Calculations with PET-MAD-S 1.6+D3(BJ) in UPET were made to find at which biaxial strain in the (0001) plane the in-plane stress of Al2GaAs3 (P3m1) would come to -1.824 GPa, with a tolerance of 0.400 GPa. No settings other than -2.4, -1.2, +1.2 and +2.4 % could be used for the runs.

Starting at +1.2 %, the calculation gave 1.818 GPa.

The current result was too high. As more stretching needs more tensile stress, the setting was moved to -1.2 %, where the value came out at -1.962 GPa.

This result met the target of -1.824 GPa within the tolerance, which ended the search after two runs.

Interpolating between the runs, exactly -1.824 GPa would have been reached at about -1.11 %.